A search of crystals that contain titanium for a given density of states near the Fermi level

Calculations with HISS in the unnamed code are used to search 17 crystals that contain titanium for one with a density of states near the Fermi level of 0.649 states/eV per atom, within 0.020 states/eV per atom. Only one candidate is calculated at a time. Before the values were computed, the structures were relaxed with r2SCAN.

For all candidates, the mean atomic mass is known in advance. The values are as follows.

| candidate | mean atomic mass (u) |
|---|---|
| HfTi2WSi4 (Pmm2) | 71 |
| TiTaAl6 (P4/mmm) | 49 |
| Ti2SiN (P6_3/mmc) | 34 |
| Ti2TaBi (P4/mmm) | 121 |
| TiAu (P4/nmm) | 122 |
| HfTi3N4 (Pmmm) | 47 |
| Ti3W3Si4 (Amm2) | 81 |
| Ti3MoN4 (Pmmm) | 37 |
| Ti2GaN (P6_3/mmc) | 45 |
| Ti2WMoSi4 (Pmm2) | 61 |
| Ti2Ta3 (I4/mmm) | 128 |
| Ti2VWSi4 (Pmm2) | 55 |
| MgTiPt2 (P4/mmm) | 116 |
| TiTa4Mo5 (P4/mmm) | 125 |
| Ti2NbWSi4 (Pmm2) | 61 |
| TiVGe (P-62m) | 57 |
| Ti2Ta2VN5 (P-6m2) | 58 |

The selection is guided by earlier results for crystals that contain titanium, in which a higher mean atomic mass mostly accompanies a higher density of states near the Fermi level.

1. Ti2Ta2VN5 is calculated first. The result is 0.336 states/eV per atom.
2. A value below the target calls for a crystal with a higher mean atomic mass. The choice falls on Ti3W3Si4 (81 u), which yields 0.416 states/eV per atom.
3. Since the result falls short of the target, the next candidate should have a higher mean atomic mass. MgTiPt2 is chosen (116 u), and 0.308 states/eV per atom is obtained.
4. For MgTiPt2, the value departs from the target instead of approaching it, which shows that the mean atomic mass is not the only factor. The search goes on. A value below the target calls for a crystal with a higher mean atomic mass. The choice falls on Ti2Ta3 (128 u), which yields 1.427 states/eV per atom.
5. A straight-line estimate gives a mean atomic mass of approximately 120 u for the target. Of the candidates left, Ti2TaBi lies nearest, at 121 u, and a value of 0.660 states/eV per atom is found.

The search is concluded here, as this crystal gives the required value.